At what biaxial strain in the (10-10) plane does the density of Al5InSb6 (P31m) reach 4.513 g/cm³, to within 0.010 g/cm³? We answer this with calculations using AM05 in SIESTA. Runs are available at -2.4, -1.2, 0, +1.2 and +2.4 % only, so the answer must be sought among these settings.

A first calculation at 0 % yields 4.448 g/cm³.

It is known that stretching a crystal usually lowers its density. With the present result too low, that points us towards −2.4 %, and the calculation there gives 4.588 g/cm³.

From a linear estimate, about −1.1 % should hit the target. The closest available setting is −1.2 %, and its result is 4.519 g/cm³.

The target is reached at −1.2 %, where the value is 4.519 g/cm³, after three runs.